**Finding the pressure that gives SrMgZrHfO6 (Pmm2) a wanted lattice parameter a**

The task: find the pressure at which SrMgZrHfO6 (Pmm2) has a lattice parameter a of 5.791 Å, to within 0.005 Å. Each run is a PET-MAD-S 1.6 calculation in UPET 0.3.1. Only the settings 0, 2, 4 and 8 GPa are available for runs.

The first run, at 0 GPa, gives 5.814 Å. The value is too high. Since pressure usually shortens the lattice parameters, the next setting to try is 2 GPa, which gives 5.788 Å. That is close enough to the target of 5.791 Å, and we are done after two runs.